# Target volume per atom of Zr2AuBiO6 (P4/mmm): scan in pressure

Calculations with VASP 6.6.1 at the PBEsol level are used to find the pressure at which Zr2AuBiO6 (P4/mmm) has a volume per atom of 13.346 Å³ ± 0.020 Å³. The data set contains runs at 0, 1.5, 3 and 6 GPa and at no other settings.

The first run, at 0 GPa, gives 13.580 Å³. Value so far: too high. Physically, pressure lowers the volume per atom. The search therefore moves to 1.5 GPa, with the result 13.461 Å³. A straight line through the last two runs reaches the target at about 2.9 GPa. The nearest available setting is 3 GPa, which gives 13.346 Å³. This value meets the target within the tolerance, and the search is finished after three runs.